### Finding the biaxial strain in the (001) plane that gives SrHF (half-Heusler) the wanted strain normal to the plane

The question is at which biaxial strain in the (001) plane the strain normal to the plane of SrHF (half-Heusler) reaches 0.732 %, within 0.100 %. We answer it with AM05 calculations in Quantum ESPRESSO 7.5. The set of possible runs is limited to -1.5, -0.75, +0.75 and +1.5 %.

So first we try +0.75 %. That gives -0.463 %. The value so far is too low. We know that a crystal that is stretched in a plane usually gets thinner across it, so the next setting should lie on the side that corrects this. That points to -0.75 %, which gives 0.478 %.

A linear estimate from the last two points puts the target near -1.15 %. So we go to -1.5 %, the closest available setting, and get 0.970 %. The search stops with no setting found. The two neighbours -1.5 % and -0.75 % bracket the target, 0.732 %, but both results are outside the tolerance. We report -1.5 % as the closest, at 0.970 %, and note that a straight line between the two results reaches the target at about -1.14 %.